## Search over strain along [001] under uniaxial stress for a target mean nearest-neighbour distance in YTaO4 (P2/c)

Task for YTaO4 (P2/c): tune the strain along [001] under uniaxial stress until the mean nearest-neighbour distance hits 1.9700 Å, within 0.0005 Å. All runs use PET-OMAD-S in UPET. We can run the calculations only at -2, -1, 0, +1 and +2 %.

We start at 0 % and get 1.9748 Å. The current value is too high. Because stretching a crystal usually moves its atoms apart, the search continues with −1 % and gets 1.9723 Å.

Drawing a straight line through the last two points puts the target near −1.9 %. At −2 %, the nearest option, we obtain 1.9698 Å. That is within the tolerance. The search takes three runs in total.

The following table collects the runs above in chronological order.

| strain (%) | mean nearest-neighbour distance (Å) |
|---|---|
| 0 | 1.9748 |
| −1 | 1.9723 |
| −2 | 1.9698 |